Using VASP 6.6.1 with PBEsol, I looked for the biaxial strain in the (0001) plane at which the volume per atom of La2AlFeO6 (R-3) came to 10.396 Å³, allowing a deviation of 0.040 Å³. The calculations could only be run at -3, -1.5, 0, +1.5 and +3 %.

I started at 0 %, which gave 10.791 Å³. With the result too high, I used the fact that stretching a crystal usually gives it more volume to pick the side of the next step. -3 % gave 10.391 Å³. With that run inside the tolerance, the search was complete after two runs.